Suppose we want the volume per atom of TiSnSeS3 (P3m1) to be 20.273 Å³, give or take 0.070 Å³. What biaxial strain in the (0001) plane is needed? Calculations with PBE+D3(BJ), using VASP 6.6.1, will tell us. Each calculation has to use one of the settings listed here: -4.5, -3, -1.5 and 0 %.

At 0 %, the first run comes out at 21.091 Å³. With the value currently too high, we can use the fact that stretching a crystal usually gives it more volume. This points us to -3 %, which gives 20.224 Å³.

This lies within the tolerance, so the search is finished after two runs. An interpolation between the runs suggests that exactly 20.273 Å³ lies at about -2.83 %.